The question is which of 8 crystals of space group P-43m has a minimum direct gap within 0.10 eV of 1.30 eV. Calculations with MS2 in GPAW are made for one candidate after another. Each crystal structure had first been relaxed using PBEsol.

The mean atomic mass of each candidate is already known and listed below.

```
candidate  mean atomic mass (u)
AlB3N4                     14.4
NbCu3Se4                   74.9
Si3SnC4                    31.4
MgZn3O4                    35.6
Li3TaS4                    41.3
Ga3AlN4                    36.5
AlIn3N4                    53.4
Na2Cd3Se4                  77.7
```

The choice of candidates rests on earlier results for crystals of space group P-43m. In these, the minimum direct gap is mostly smaller where the mean atomic mass is higher.

Beginning with Li3TaS4, the calculated minimum direct gap is 3.78 eV.

Since the result lies above the target, a crystal with a higher mean atomic mass is taken next: Na2Cd3Se4, at 77.7 u, which gives 1.34 eV.

This crystal is therefore the one that was sought.